The question addressed here is at which biaxial strain in the (001) plane the mean nearest-neighbour distance of SnSiO4 (Cmmm) equals 1.8330 Å to within 0.0020 Å. Calculations with rigid-ion Morse in LAMMPS are used to answer it. The available runs are restricted to the settings -1.5, -0.75, 0, +0.75 and +1.5 %.

The initial run is made at 0 % and gives 1.8423 Å.

The last value was too high. Because stretching a crystal usually moves its atoms apart, the search continued at −1.5 %, where the value is 1.8249 Å.

Drawing a straight line through the two most recent results gives about −0.80 % for the target. The run at −0.75 %, the nearest available setting, gives 1.8337 Å.

This meets the target within the tolerance, and the search is concluded.